Sought is the pressure at which Ba3MgNb2O9 (P-3m1) has a volume per atom of 13.12 Å³, within 0.04 Å³. Calculations with PBEsol in Quantum ESPRESSO 7.5 are used. Runs are restricted to 0, 2.5, 5, 7.5 and 10 GPa, and no other settings can be used.

Starting at 0 GPa, the result is 13.55 Å³. It is known that pressure lowers the volume per atom. With the current value too high, 5 GPa was therefore chosen next, and 13.12 Å³ was obtained. This is within the tolerance, and the search ends.